**Locating the target band gap in a screen of crystals of space group C2/m**

We look for a crystal among 12 crystals of space group C2/m with a band gap of 4.722 eV, to within 0.200 eV. Each run covers one candidate, with rSCAN in VASP. For each candidate, the formation energy from earlier calculations is listed below.

```
candidate  formation energy (eV/atom)
Cd3Ag2Sn                         0.05
MgV2O6                          −2.70
Pb2SeS                          −0.68
Mg2SiGeO6                       −2.57
In3Ag2Sn                         0.08
LaSc6InN8                       −1.72
AlGaAg2O4                       −1.74
GaInO3                          −1.90
AlInO3                          −2.50
Mg2Ge3                           0.09
MgTa2O6                         −3.09
ScInO3                          −2.81
```

The choice is guided by earlier results for crystals of space group C2/m: there, a higher formation energy mostly means a smaller band gap. The first calculation, for MgV2O6, gives 2.925 eV. The value falls short, so we choose a lower formation energy. MgTa2O6, with −3.09 eV/atom, gives 4.929 eV. Linear estimate from the last two results: formation energy about −3.05 eV/atom. Nearest remaining: ScInO3, with −2.81 eV/atom, giving 3.538 eV. The search has ended without a match. The results so far and the search rule put the wanted formation energy between −3.09 eV/atom and −2.81 eV/atom, but no untried candidate falls in that range. The closest result came from MgTa2O6, with 4.929 eV.